# Locating the pressure that yields a desired lattice parameter a for AuSbPI (Pmc2_1)

This section locates the pressure at which the calculated lattice parameter a of AuSbPI (Pmc2_1) equals 4.092 Å, within 0.004 Å. All runs use PBE+D3(BJ) in VASP. Only the settings 0, 1, 2 and 4 GPa are admissible for the calculations.

At 0 GPa, the initial calculation yields 4.136 Å. 1 GPa is chosen next because the value is too high and pressure usually shortens the lattice parameters. This run gives 4.114 Å. The last two results, joined by a straight line, meet the target at roughly 2.0 GPa. At 2 GPa, the nearest setting, the calculation yields 4.093 Å. The search is complete after three runs, since this value matches the target within the tolerance.